Determination of the pressure at which Ag (hcp) attains a prescribed mean nearest-neighbour distance

This problem asks for the pressure that brings the mean nearest-neighbour distance of Ag (hcp) to 2.8060 Å, within 0.0010 Å. Each run is an LDA calculation in SIESTA. The settings for which runs can be made are limited to 0, 1.5, 3 and 4.5 GPa. Values between or beyond these cannot be calculated.

At 0 GPa, the first calculation yields 2.8136 Å. With the value too high, the choice of the next setting follows from physics: pressure usually brings the atoms closer together. The run at 3 GPa gives 2.8007 Å. Drawing a straight line through the last two points puts the target near 1.8 GPa. The next run is therefore made at 1.5 GPa, the nearest available setting, and gives 2.8064 Å. The target is reached at 1.5 GPa, where the result is 2.8064 Å. This required three runs.